The task is to find the biaxial strain in the (100) plane at which Hf3TiN4 (P2_1/m) has a strain normal to the plane of 1.83 %, allowing a deviation of 0.20 %. To do so, we perform calculations with PBEsol in VASP. In the present case, a calculation can be run at -2.4, -1.2, +1.2 and +2.4 % only.

We begin at -1.2 % and obtain 0.88 %.

The current value is too low. From physics we expect the following: a crystal that is stretched in a plane usually gets thinner across it. Following this, we continue with -2.4 % and obtain 1.85 %.

This is within the tolerance of the target, so the search ends here after two runs.

Interpolation between the runs places the exact value of 1.83 % at about -2.38 %.